Screening of crystals of space group R3c for a given elastic constant C33

Among 9 crystals of space group R3c, we searched for one with an elastic constant C33 of 174 GPa to within 6 GPa. Each candidate was calculated in turn with SevenNet-0+D3(BJ) as implemented in SevenNet 0.13.0. Previous calculations give the volume per atom of all candidates. They are summarised in the table that follows.

\begin{tabular}{lr}
\hline
candidate & volume per atom (Å³) \\
\hline
LiNbO3 & 10.760 \\
HfCdO3 & 12.869 \\
NaVS3 & 19.549 \\
ZrCdO3 & 13.290 \\
AlInO3 & 10.326 \\
NaNbO3 & 12.236 \\
NaNbS3 & 21.627 \\
NaSbS3 & 22.632 \\
NaTaS3 & 21.121 \\
\hline
\end{tabular}

The search is guided by a trend seen in earlier results for crystals of space group R3c. In these, a larger volume per atom is mostly accompanied by a lower elastic constant C33.

The first calculation, for LiNbO3, gave 193 GPa.

With the result above the target, we turned to NaNbO3, whose volume per atom of 12.236 Å³ is larger. It yielded 175 GPa.

It is therefore the crystal that was looked for. The search required two runs.